## InS (single layer): reaching a set band gap by adjusting biaxial strain in its plane

The question for InS (single layer) is at which biaxial strain in its plane its band gap reaches 1.63 eV, within 0.02 eV. I am answering it with PBEsol calculations in VASP 6.6.1. Runs are possible only at 0, +0.8, +1.6 and +2.4 %, so the answer has to come from these settings.

My first calculation was at 0 %. The result is 1.91 eV.
Since the first value, taken at one end of the available settings, was too high, the remaining candidates all lie on a single side. Next comes +0.8 %, and it gives 1.77 eV.
Drawing a straight line through the last two results, I estimate the target at roughly +1.60 %. I ran the closest available setting, +1.6 %, and got 1.63 eV.
This meets the target within the tolerance, so I concluded the search after three runs.